## A target effective electron mass among crystals that contain indium

The search covers 13 crystals that contain indium and looks for an effective electron mass of 0.276 mₑ, allowing 0.009 mₑ. Candidates are calculated singly with r2SCAN, using the unnamed code. Structural relaxation was carried out earlier with PBEsol, and the relaxed structures served as input for these calculations.

The table below lists the band gap of each candidate, as known from earlier calculations.

```json
[
  {"candidate": "GaInCdO4 (R3m)", "band gap (eV)": 1.22},
  {"candidate": "AlGa2InS6 (R3)", "band gap (eV)": 1.70},
  {"candidate": "Sc5InO9 (Cm)", "band gap (eV)": 3.91},
  {"candidate": "In6AsP5 (P3m1)", "band gap (eV)": 0.80},
  {"candidate": "Al2GaInSe6 (Cm)", "band gap (eV)": 0.94},
  {"candidate": "Ga3In2AsN4 (P1)", "band gap (eV)": 0.60},
  {"candidate": "GaInS3 (R-3)", "band gap (eV)": 1.11},
  {"candidate": "Al2In4Sb3P3 (Cm)", "band gap (eV)": 0.53},
  {"candidate": "AlGa2In2As5 (R3m)", "band gap (eV)": 0.54},
  {"candidate": "Ga4InAs5 (R3m)", "band gap (eV)": 0.46},
  {"candidate": "In5As3P2 (R3m)", "band gap (eV)": 0.44},
  {"candidate": "InGaZnO4 (R3m)", "band gap (eV)": 1.74},
  {"candidate": "MgGaInO4 (R3m)", "band gap (eV)": 2.73}
]
```

Among crystals that contain indium, earlier results show that those with a larger band gap mostly have a larger effective electron mass. This guides the choice of the next candidate.

Beginning with Ga3In2AsN4, the workflow obtains an effective electron mass of 0.067 mₑ. With the last result too low, GaInCdO4 is chosen next for its larger band gap of 1.22 eV. Its calculation gives 0.196 mₑ. Following a straight line through the previous two results, the target should lie at a band gap near 1.60 eV. Of the crystals not yet calculated, AlGa2InS6 (1.70 eV) is closest, giving 0.140 mₑ. Here the rule of thumb fails: AlGa2InS6 moves the result away from the target, showing that the band gap alone does not determine it. The workflow continues with another candidate. Since the result lies below the target, a crystal with a larger band gap is taken next: InGaZnO4, at 1.74 eV, which gives 0.223 mₑ. The result falls short of the target, so the search moves to MgGaInO4, whose band gap of 2.73 eV is larger. It gives 0.270 mₑ. The result matches the target of 0.276 mₑ within the tolerance, so the search stops with this crystal.